We seek the shear strain between [110] and [001] at which InP (zinc blende) has a mean nearest-neighbour distance of 2.5506 Å. A deviation of 0.0007 Å is accepted. The mean nearest-neighbour distance is calculated with WC, using SIESTA. Runs are possible at 0, +1.2, +2.4 and +3.6 %, and at no other setting.

At 0 %, the starting point, the value is 2.5592 Å. The value from the first run is too high. That run used the outermost setting, so nothing lies further in that direction. We therefore turn to +2.4 %, and obtain 2.5503 Å. That value falls within the tolerance, and the search stops here. By interpolation, the setting for exactly 2.5506 Å is about +2.32 %.